# Finding the strain along [010] under uniaxial stress that gives Hf4SO7 (P1) a chosen uniaxial stress

This section records a search for the strain along [010] under uniaxial stress at which the uniaxial stress of Hf4SO7 (P1) equals 1.8 GPa to within 0.4 GPa. All runs used LDA in VASP. Calculations are possible at -2, -1, +1 and +2 % only, and at no other setting.

A first calculation at -2 % gives -3.5 GPa. So far the value is too low. Since more stretching needs more tensile stress, I moved to -1 %, which gives -1.8 GPa.

A straight line through the two latest runs points to about +1.1 %. The nearest available setting is +1 %, where I obtained 1.8 GPa. That result lies close enough to the target of 1.8 GPa, and the search stops after three runs.

The table below lists all runs described above, in the order in which I made them.

| strain (%) | uniaxial stress (GPa) |
|---|---|
| -2 | -3.5 |
| -1 | -1.8 |
| 1 | 1.8 |